The question is which of these 8 crystals that contain tantalum has a formation energy of −0.37 eV/atom, within 0.09 eV/atom. The formation energy is calculated with PBE in CP2K, one candidate at a time.

The table below gives the known mean atomic mass of each candidate.

```
candidate          mean atomic mass (u)
Ta3WC4 (C2/c)                     96.84
LuTaO4 (P2/c)                     69.99
Ta3V3N4 (P4mm)                    75.17
KNaTa2O6 (P4/mmm)                 52.00
Li4YTaO6 (C2)                     32.80
Ta2Nb2CN3 (C2/m)                  75.22
TaAsP (Pmmn)                      95.62
LiTaO3 (P4/mbm)                   47.18
```

In earlier results for crystals that contain tantalum, the mean atomic mass and the formation energy mostly rise together. A higher mean atomic mass therefore points to a higher formation energy, and that guides the choice. The first candidate is Ta2Nb2CN3, with a formation energy of −1.08 eV/atom. That is too low, so the next pick has a higher mean atomic mass: TaAsP, with 95.62 u. It gives −0.39 eV/atom. TaAsP meets the target of −0.37 eV/atom with −0.39 eV/atom, after two runs.